Tuning the lattice parameter c of TaWMo2P4 (Amm2) by share of P replaced by S

To establish the share of P replaced by S at which the lattice parameter c of TaWMo2P4 (Amm2) equaled 11.1948 Å to within 0.0010 Å, a series of MACE-MPA-0 calculations was run in MACE. Only the settings 0, 8.33, 12.5 and 25 % were available for the calculations.

We started at 25 % and obtained 11.1730 Å. Since the opening run at an outermost setting fell short of the target, the search continued on the one remaining side, with 8.33 %, which yielded 11.1837 Å. Since the last change was in the correct direction but too small, we continued to 0 % and obtained 11.1947 Å. The target of 11.1948 Å was thus met within the tolerance, and no further runs were made.

The runs described above were made in the order shown below.

<table>
<tr><th>share replaced (%)</th><th>c (Å)</th></tr>
<tr><td>25</td><td>11.1730</td></tr>
<tr><td>8.33</td><td>11.1837</td></tr>
<tr><td>0</td><td>11.1947</td></tr>
</table>